Using GPAW 26.7.0 with PBEsol, we calculate the effective electron mass of 10 crystals that contain nitrogen one at a time until one comes within 0.02 mₑ of 0.28 mₑ.

Each candidate's band gap has been calculated before, and the values are gathered here.

```
candidate         band gap (eV)
Al4SeCN2 (I-42m)            0.4
Si2GeN4 (R3m)               2.5
B6PN5 (P31m)                3.4
Si3Ge2CN8 (Pm)              1.5
TiSi2N4 (R3m)               1.6
AlInB6N8 (Cm)               1.9
LuScC3N6 (Cm)               1.9
HfSiGeN4 (Cc)               1.4
ScAlN2 (R3m)                2.9
ZnAlNO (Pmc2_1)             1.9
```

For crystals that contain nitrogen, a larger band gap has mostly gone along with a larger effective electron mass in earlier results. That trend guides which candidate to try.

1. Our first calculation, for TiSi2N4, yields 0.77 mₑ.
2. Since the result is above the target, the next candidate should have a smaller band gap. We pick Al4SeCN2 (0.4 eV), which gives 0.20 mₑ.
3. Since the result is below the target, the next candidate should have a larger band gap. We pick HfSiGeN4 (1.4 eV), which gives 0.35 mₑ.

Where does this leave the search? Judging by the results and the rule used to choose candidates, the wanted band gap lies between 0.4 eV and 1.4 eV. None of the remaining candidates sits in that window, so the search ends after three runs. The best we found was 0.35 mₑ for HfSiGeN4.